## Pressure as a means of setting the band gap of AlBiO3 (cubic perovskite)

For AlBiO3 (cubic perovskite), the question is which pressure brings the band gap to 1.79 eV, within 0.01 eV. This is answered by calculations with r2SCAN+SOC in the unnamed plane-wave code. Runs are limited to 0, 2.5, 5 and 10 GPa, and no intermediate settings are available.

The initial calculation at 0 GPa yields 1.60 eV. A value that is too low at the outermost setting leaves only one direction for the search. The next run therefore used 5 GPa, and the value obtained was 1.70 eV.

A linear estimate from the last two results places the target near 9.5 GPa. We therefore run at 10 GPa, the closest available setting, and obtain 1.79 eV. This lies within the tolerance, and the search is complete after three runs in total.